Goal: a shear modulus of 178 GPa, within 3 GPa, among 10 crystals that contain tantalum. Method: PET-OMat-S in UPET 0.3.1, applied to one candidate after another. Earlier calculations give the volume per atom of each candidate. The table lists these values.

| candidate | volume per atom (Å³) |
|---|---|
| TaAlW2Mo4 (R-3m) | 16.021 |
| Ta5Nb3C2N2 (Pm) | 13.881 |
| TaP (WC type) | 15.937 |
| TaNbV2C4 (C2/m) | 10.219 |
| Hf2TaNbCN3 (P4mm) | 11.478 |
| TaWSi2Ge2 (Amm2) | 15.049 |
| TaMo3CN (Cm) | 12.640 |
| Ta3Mo5 (Im-3m) | 16.586 |
| Na2TaNbP4 (C2/m) | 19.461 |
| TaNbPtRu5 (Pmm2) | 14.948 |

Earlier results on crystals that contain tantalum help here. Where the volume per atom is larger, the shear modulus is mostly lower. The next candidate is chosen on this basis.

We calculate TaP first. Its shear modulus is 127 GPa. Below the target, so we move to a smaller volume per atom. TaMo3CN (12.640 Å³) yields 80 GPa. TaMo3CN did not behave as the rule of thumb predicts. Its result is further from the target. The volume per atom is only part of the picture. We are below the target. We pick a crystal with a smaller volume per atom. That is TaNbV2C4, with 10.219 Å³, and it gives 177 GPa. That crystal meets the target of 178 GPa. The search ends after three runs.